### Screening crystals that contain hafnium for a target Young's modulus

Which of 12 crystals that contain hafnium has a Young's modulus of 218.2 GPa, within 8.0 GPa? To find out, we calculate the Young's modulus of one candidate after another with PET-OMat-S in UPET. The following table lists the formation energy of each candidate, taken from earlier calculations.

| candidate | structure | formation energy (eV/atom) |
|---|---|---|
| Hf2TaNbCN3 | P4mm | -1.236 |
| ZrHfCo4Si4 | C2/m | -0.778 |
| Hf3C2N | Immm | -1.345 |
| Hf2MnAl2Mo | Amm2 | -0.339 |
| Zr3Hf2CN4 | I4mm | -1.659 |
| Hf3VCo4 | Im-3m | -0.274 |
| CaHfNi4Si4 | C2/m | -0.684 |
| ZrHf2B2C | P3m1 | -0.597 |
| Hf2Ta3N5 | R-3m | -1.273 |
| ZrHfPd2Sn2 | P-4m2 | -0.757 |
| Zr7HfSi8 | C2 | -0.924 |
| HfNbSiGe | P2_1/m | -0.586 |

For crystals that contain hafnium, previous results indicate that the Young's modulus is mostly lower where the formation energy is higher. This trend is used to choose candidates.

1. For ZrHfPd2Sn2, the first crystal calculated, the result is 142.7 GPa.
2. This is too low, so a crystal with a lower formation energy is next: Hf2TaNbCN3, whose formation energy is -1.236 eV/atom. It gives 361.7 GPa.
3. From a linear estimate through the last two results, the target lies near a formation energy of -0.922 eV/atom. The closest remaining candidate is Zr7HfSi8, at -0.924 eV/atom, which gives 213.9 GPa.

The search is complete after three runs, with this crystal as the result.